Among 8 crystals of space group Pmm2 that contain sulfur, the search looks for a band gap of 4.700 eV, within 0.060 eV. Each candidate receives its own calculation with TASK in GPAW. The crystal structures come from an earlier relaxation with a different method, r2SCAN. The following table lists the mean atomic mass of each candidate, which is already known.

```
candidate   mean atomic mass (u)
MgPbSeS                       86
Mg3ZnSeS3                     39
Zn4SeS3                       55
BeCdSeS                       58
ZnCdSeS                       72
Mg2Zn2SeS3                    44
MgCdSeS                       62
Zn3CdS4                       55
```

For crystals of space group Pmm2 that contain sulfur, earlier results link a higher mean atomic mass to a smaller band gap in most cases. The choice of the next candidate follows this trend. The first candidate is Zn3CdS4. Its band gap is 3.305 eV. Too low. A candidate with a lower mean atomic mass follows, namely Mg3ZnSeS3 at 39 u, and yields 4.678 eV. This crystal is the one the search looks for, so the search stops here.